Choice of biaxial strain in the (0001) plane for a target mean nearest-neighbour distance of Al3In4As4P3 (R3m)

Target: a mean nearest-neighbour distance of 2.460 Å for Al3In4As4P3 (R3m), within 0.001 Å. The biaxial strain in the (0001) plane is varied, and each run is calculated with PBEsol in VASP 6.6.1. The available settings are limited to -1, -0.5, 0, +0.5 and +1 %.

The first run, at 0 %, gives 2.468 Å. Because stretching a crystal usually moves its atoms apart, a value that is too high points to the next setting, -0.5 %. It gives 2.464 Å. A straight line through the last two runs reaches the target at about -1.00 %. The nearest available setting, -1 %, gives 2.460 Å. The result meets the target of 2.460 Å within tolerance, so the search stops here, after three runs.